For SiC (zinc blende), which shear strain between [001] and [110] brings the band gap to 1.526 eV, within 0.010 eV? Each trial is a PBE+D4 calculation in CP2K. The available settings are 0, +1.2, +2.4 and +3.6 %. There are no runs at any other setting.

At 0 %, the result is 1.585 eV. Too high at an extreme setting means the search can only move one way. The next run uses +2.4 % and returns 1.448 eV. On a straight line through the last two results, the target sits at about +1.0 %. At +1.2 %, the nearest setting, we get 1.521 eV. That is within the tolerance, so the search stops here.

All runs so far, in the sequence in which they were made, are collected below.

| strain (%) | band gap (eV) |
|---|---|
| 0 | 1.585 |
| 2.4 | 1.448 |
| 1.2 | 1.521 |